We have 15 crystals that contain aluminium. We want one whose band gap is 3.0 eV, give or take 0.2 eV. Candidates are calculated one by one with LDA in GPAW. The structures were relaxed beforehand with r2SCAN.

The mean atomic mass of each candidate is known in advance. Here it is.

```
candidate       structure  mean atomic mass (u)
Al2Ga3InN6             Cm                  38.5
Sc2Al3InN6           C2/m                  30.8
Al4CoNi3             Pmmm                  42.9
AlGa5Sb4As2            Cm                  84.4
YSc2AlInN5           C2/m                  39.1
HfAl2PbO6          P4/mmm                  53.6
Al2PN               P-3m1                  24.7
Al6AsN5              P31m                  25.6
KAlSiO4              P6_3                  22.6
Al3GaIn2Sb3As3         Cm                  80.9
AlGaInSb3            Imm2                  96.1
ScTaNbAlO8             Cm                  39.5
AlN              P4_2/mnm                  20.5
AlTlCdTe4             I-4                 122.0
AlMoSi             P3_212                  50.3
```

Earlier work on crystals that contain aluminium helps here. In those crystals, the band gap mostly falls as the mean atomic mass rises. So we pick candidates accordingly.

First up is Al2Ga3InN6, with a result of 1.7 eV. That is too low. So we pick a crystal with a lower mean atomic mass: AlN, whose mean atomic mass is 20.5 u. It gives 3.9 eV. A straight line through the last two results puts the target at a mean atomic mass of about 27.9 u. Of the candidates left, Al6AsN5 comes nearest, at 25.6 u, and it gave 2.9 eV. This is the crystal we were looking for.